The task is to find which of 10 crystals of space group P6/mmm has a Young's modulus of 508 GPa, within 20 GPa. For this, the Young's modulus of one candidate after another is calculated with PBE, using VASP.

The table below gives the volume per atom for each candidate, as obtained in earlier calculations.

```
candidate	volume per atom (Å³)
MgB2	9.598
ZrB2	10.289
CaAl2	22.786
HgBi2	30.884
Li3N	11.062
VB2	7.849
YH2Cl	16.938
ScH2Cl	13.641
TiB2	8.568
NbB2	9.375
```

Among crystals of space group P6/mmm, a larger volume per atom has mostly been found together with a lower Young's modulus in earlier results. The search is guided by this rule. To begin with, the Young's modulus of Li3N is calculated. It is 86 GPa. The result lies below the target. For this reason VB2 is taken next, as its volume per atom is smaller (7.849 Å³). A value of 566 GPa is obtained. A linear estimate from the last two results gives a volume per atom of about 8.237 Å³ for the target. Among those left, TiB2 is nearest with 8.568 Å³. It gives 576 GPa. The rule of thumb does not hold for TiB2: its result has moved away from the target. Other factors besides volume per atom must play a part, and the search is continued. A larger volume per atom should bring the value down, so ZrB2 is chosen, with 10.289 Å³. Its result is 527 GPa. Since the result is close enough to the target, 508 GPa, this crystal is taken as the answer.